## Finding the share of S replaced by Te at which ZnHgSeS (P3m1) reaches a target density

The density of ZnHgSeS (P3m1) depends on the share of S replaced by Te. Using PBE in the unnamed code, we search for the setting that brings it to 6.470 g/cm³, within 0.020 g/cm³. The setup permits calculations at 0, 33.3, 66.7 and 100 %, and no other values can be chosen.

We begin at 0 % and obtain 6.222 g/cm³. An extreme setting was tried first. Its result falls short of the target, which leaves settings on one side only. Next: 66.7 %, with 6.477 g/cm³. Since this is within the tolerance, the search is complete.